This study searches for the pressure that brings the minimum direct gap of BAs (P6_422) to 2.20 eV, to within 0.01 eV, using PBE calculations in the unnamed plane-wave code. Only the settings -2, -1, 0, 0.3, 0.7, 1.5, 3, 5, 7.5 and 10 GPa were available for the runs.

A first calculation at 0 GPa returns 2.15 eV.

The value is below the target. Since one run alone does not indicate the direction, a second calculation follows at -1 GPa, yielding 2.14 eV.

A straight line through the last two runs reaches the target at about 5.00 GPa. The nearest available setting is 5 GPa, which gives 2.24 eV.

A linear estimate from the last two results places the target near 2.60 GPa, so the next run is at 3 GPa, the closest available setting. It yields 2.21 eV.

The result lies within the tolerance, and the search is complete after four runs.

The following table gathers every run from the preceding description, in chronological order.

| pressure (GPa) | minimum direct gap (eV) |
|---|---|
| 0 | 2.15 |
| -1 | 2.14 |
| 5 | 2.24 |
| 3 | 2.21 |